**On locating a prescribed ionisation energy among films with (110) faces**

Among 14 films with (110) faces, a crystal is sought whose ionisation energy is 4.8 eV, to within 0.1 eV. For this purpose the ionisation energy is calculated candidate by candidate with PBE using GPAW.

For each candidate, the mean nearest-neighbour distance has already been calculated. The values are given below.

| candidate | crystal structure | film | mean nearest-neighbour distance (Å) |
|---|---|---|---|
| LiInTe2(110) | I-42d | 11.5 Å | 2.7579 |
| CaSe(110) | rock salt | 10.5 Å | 2.9095 |
| Na2S(110) | antifluorite | 11.6 Å | 2.7888 |
| HfSnO4(110) | I4_1md | 9.7 Å | 2.0313 |
| LiBiI4(110) | Imma | 6.3 Å | 2.8620 |
| NaLiCl2(110) | – | 8 Å, Li at the surface | 2.5288 |
| BSb(110) | – | 8 Å, Sb at the surface | 2.2369 |
| ZnS(110) | zinc blende | 9.6 Å | 2.3102 |
| AlSb(110) | zinc blende | 13.2 Å | 2.6804 |
| SiO2(110) | rutile | 6.0 Å | 1.7174 |
| SrS(110) | rock salt | 6.4 Å | 2.9712 |
| Cd7Se2S5(110) | – | 15 Å, Se at the surface | 2.5449 |
| CdPdO2(110) | Pmna | 5.3 Å | 2.0345 |
| K6BrCl5(110) | P2/m | 3.9 Å | 2.9111 |

Earlier results for films with (110) faces show that those with a larger mean nearest-neighbour distance mostly have a lower ionisation energy. This is used to guide the choice of candidates.

The first candidate is Na2S(110), for which an ionisation energy of 4.5 eV is obtained.

The value is too low. The next candidate is therefore AlSb(110), whose mean nearest-neighbour distance is smaller, at 2.6804 Å, and for which 4.8 eV is obtained.

Since this value lies within the tolerance, the crystal is identified as the one that was sought, two runs having been made in all.